Task for RbK2Mn2F7 (I4/mmm): tune the biaxial strain in the (001) plane until the maximum zone-centre phonon frequency without LO shift hits 415 cm⁻¹, within 1 cm⁻¹. All runs use r2SCAN in the unnamed plane-wave code. We can run the calculations only at 0, +0.5, +1 and +1.5 %.

The run at 0 % gives 405 cm⁻¹. The first run uses a setting at the edge of the range and falls short. With settings left on one side only, the search moves to +1 %, which yields 416 cm⁻¹. That lies close enough to 415 cm⁻¹, and the search ends after two runs.